I look for the biaxial strain in the (0001) plane at which the strain normal to the plane of Hg2TeS (P3m1) comes to -1.10 %, within 0.20 %, using PET-MAD-S 1.6 in UPET 0.3.1. Runs were possible only at -2, -1, +1 and +2 %, so the answer is limited to these settings.

My first run is at +1 % and yields -0.80 %.

The last result was too high. Since a crystal that is stretched in a plane usually gets thinner across it, the target lies toward +2 %, and that run gave -1.59 %.

None of the available settings gives a result within the tolerance. The target of -1.10 % sits between the values for +1 % and +2 %, which are neighbours. Of the two, +1 % is closer, at -0.80 %. Drawing a straight line between them, I estimate the target at about +1.4 %.